**How the pressure changes the minimum direct gap of Li2S (antifluorite)**

Our task concerns Li2S (antifluorite). We look for the pressure at which its minimum direct gap is 5.04 eV, within 0.03 eV. The calculations use PBE and run in VASP 6.6.1. Keep in mind that only a few settings are available. They are 0, 5, 10, 15 and 20 GPa.

At 0 GPa, the first calculation yields 4.23 eV.

A result that is too low at the outermost setting leaves only one direction open. The subsequent run therefore used 5 GPa, for which the value was 4.77 eV.

The direction was correct, but the step was too small. So we try 10 GPa. The result is 5.02 eV.

This value lies within the tolerance. The search ends after three runs.